At which biaxial strain in the (11-20) plane does the density of Al2O3 (R-3c) come to 4.101 g/cm³, within 0.006 g/cm³? This question is addressed by rigid-ion Morse calculations performed with LAMMPS. Runs are available exclusively at -0.75, 0, +0.75 and +1.5 %, and no intermediate settings were examined.

A first run is performed at 0 % and gives 4.061 g/cm³.

The result to date is too low. It is established that stretching a crystal usually lowers its density, so the search continues with −0.75 %, for which a value of 4.101 g/cm³ is obtained.

This value meets the target within the tolerance, and no further calculations are required.